Which of the 11 crystals of space group Cmcm has a mean nearest-neighbour distance of 2.4353 Å? A result within 0.0300 Å is accepted, and the mean nearest-neighbour distance is obtained for each candidate separately from PET-OMat-S calculations in UPET. Values of mean atomic mass, already available for all candidates, are listed here.

| candidate | mean atomic mass (u) |
|---|---|
| CsCu2Cl3 | 61.1 |
| Ta3N5 | 76.6 |
| Zr2HfN3 | 67.2 |
| MnGa6 | 67.6 |
| LaAu | 167.9 |
| Ti3Sn | 65.6 |
| ZrHf2C3 | 80.7 |
| CsCu2I3 | 106.8 |
| Si3Ge | 39.2 |
| CsCu2Br3 | 83.3 |
| CoB | 34.9 |

Among crystals of space group Cmcm, a higher mean atomic mass has mostly been found to go with a larger mean nearest-neighbour distance. The choice of candidates is guided accordingly.

1. For LaAu, taken first, the mean nearest-neighbour distance comes out as 3.1692 Å.
2. The value lies above the target. A candidate with a lower mean atomic mass is therefore needed, and CsCu2Br3, with 83.3 u, is calculated, giving 2.6930 Å.
3. A straight line through the last two results puts the target at a mean atomic mass of about 37.5 u. Of the remaining candidates, Si3Ge comes nearest (39.2 u), and it gives 2.3851 Å.
4. Since the result falls short of the target, the next candidate should have a higher mean atomic mass. CsCu2Cl3 is chosen (61.1 u), and 2.5287 Å is obtained.

On the basis of the results obtained and the rule used to guide the search, the required crystal is expected to have a mean atomic mass between 39.2 u and 61.1 u. None of the candidates not yet calculated falls within this interval. The closest value found is that of Si3Ge, 2.3851 Å, and the search is therefore ended after four runs.